# Search over share of Te replaced by S for a target volume per atom of ZnTe (wurtzite)

The target is a volume per atom of 28.70 Å³ for ZnTe (wurtzite), with a tolerance of 0.50 Å³. The setting varied is share of Te replaced by S, and each point is calculated with HSE06 in VASP. Calculations are available only at 0, 16.7, 66.7, 83.3 and 100 %.

At 100 %, the first calculation yields 19.94 Å³. Too low a value from the first run, made at the outermost setting, leaves one side to search. Running 66.7 % next yields 22.63 Å³.

The last step did not go far enough. Continuing in the same direction to 16.7 % yields 27.29 Å³. The last two runs, joined by a straight line, point to about 2 %. At 0 %, the nearest setting available, the result is 28.99 Å³. This meets the target within the tolerance, which ends the search.

Table of all runs in chronological order:

| share replaced (%) | volume per atom (Å³) |
|---|---|
| 100 | 19.94 |
| 66.7 | 22.63 |
| 16.7 | 27.29 |
| 0 | 28.99 |